Determination of the pressure that yields a target density in TaVO5 (Pm)

The target is a density of 7.180 g/cm³ for TaVO5 (Pm), within 0.060 g/cm³. The corresponding pressure is located by a sequence of PET-OMAD-S calculations in UPET. Calculations can be carried out only at 0, 5, 10, 15 and 20 GPa.

Starting at 0 GPa, the calculation returns 5.984 g/cm³.

The current value is too low. It is known that pressure raises the density. The search therefore moves to 5 GPa, which yields 6.297 g/cm³.

The straight line through the two most recent results meets the target at roughly 19.1 GPa. At 20 GPa, the nearest setting that can be used, the calculation gives 7.143 g/cm³.

This value meets the target of 7.180 g/cm³ within the tolerance, and no further run is needed.